# Screening of crystals that contain indium for a given density of states near the Fermi level

This section searches 11 crystals that contain indium for a density of states near the Fermi level of 0.21 states/eV per atom ± 0.01 states/eV per atom. Calculations use r2SCAN in VASP, one candidate at a time. The table lists the mean nearest-neighbour distance of every candidate, taken from earlier calculations.

```
candidate   structure  mean nearest-neighbour distance (Å)
AgInTe2           R3m                                 2.77
Ba2VInO6       P4/mmm                                 2.13
AlIn2SbP2        P3m1                                 2.55
InCu            P-3m1                                 2.56
GaInSbP          P3m1                                 2.56
ScInTe2          R-3m                                 3.06
InAg3           P-3m1                                 2.90
In2B2Sb3As       Pmm2                                 2.42
InCuAu2       Heusler                                 2.81
In2CuSnO6       P-6m2                                 2.01
AlIn2PN2        I-4m2                                 2.13
```

Among crystals that contain indium, a larger mean nearest-neighbour distance has mostly gone with a higher density of states near the Fermi level in earlier results, and the search uses this.

1. First calculated: AlIn2SbP2, with a density of states near the Fermi level of 0.02 states/eV per atom.
2. Too low. Next candidate with a larger mean nearest-neighbour distance: ScInTe2 (3.06 Å), result 0.21 states/eV per atom.

This is the crystal being searched for, and the search ends.